# Locating the pressure at which BaSnO3 (cubic perovskite) attains a target volume per atom

This study identifies, by calculation, the pressure required for the volume per atom of BaSnO3 (cubic perovskite) to equal 13.226 Å³ within 0.070 Å³. All runs use PET-OMAD-S as implemented in UPET. Runs are available exclusively at 0, 5, 10 and 20 GPa, and no intermediate settings were examined.

The search begins at 0 GPa, where the value is 14.046 Å³.

The result to date is too high. It is established that pressure lowers the volume per atom, so the search continues with 5 GPa, for which a value of 13.614 Å³ is obtained.

From a linear estimate through the last two points, the target should lie at roughly 9.5 GPa. At 10 GPa, the closest available setting, we obtain 13.246 Å³.

This value meets the target within the tolerance, and no further calculations are required.

For reference, the complete set of runs is given below in order of execution.

```json
[
  {"pressure (GPa)": 0, "volume per atom (Å³)": 14.046},
  {"pressure (GPa)": 5, "volume per atom (Å³)": 13.614},
  {"pressure (GPa)": 10, "volume per atom (Å³)": 13.246}
]
```